Among 11 crystals of three elements, one with a maximum zone-centre phonon frequency without LO shift of 271.90 cm⁻¹, within 20.00 cm⁻¹, is sought. Each candidate gets its own SevenNet-l3i5 calculation in SevenNet.

The candidates, with mean nearest-neighbour distance as known from earlier calculations:

```
candidate,structure,mean nearest-neighbour distance (Å)
Si3GeSn2,I-4m2,2.535
GaAlSb2,Pmn2_1,2.679
BePbS2,R-3m,2.542
PdRu2Si3,P4mm,2.376
ZrSiO4,Cmmm,1.869
Ti2NbN3,Immm,2.126
Fe2RuPb,Heusler,2.714
ZnCu3F8,Cmmm,1.988
Ti2CrN3,Immm,2.082
Ta3CuO8,Pmmn,1.893
CaRuO3,I4/mcm,2.080
```

For crystals of three elements, earlier calculations found a lower maximum zone-centre phonon frequency without LO shift mostly where the mean nearest-neighbour distance is larger. The next candidate is picked on that basis.

Starting with Fe2RuPb: 176.10 cm⁻¹.

That is below the target, so the next candidate should have a smaller mean nearest-neighbour distance: BePbS2, whose mean nearest-neighbour distance is 2.542 Å. It gives 348.03 cm⁻¹.

Following a straight line through the last two results, a mean nearest-neighbour distance of about 2.618 Å should fit. GaAlSb2, with 2.679 Å, is the nearest remaining and gives 276.65 cm⁻¹.

Found after three runs: this crystal is within the tolerance of the target value.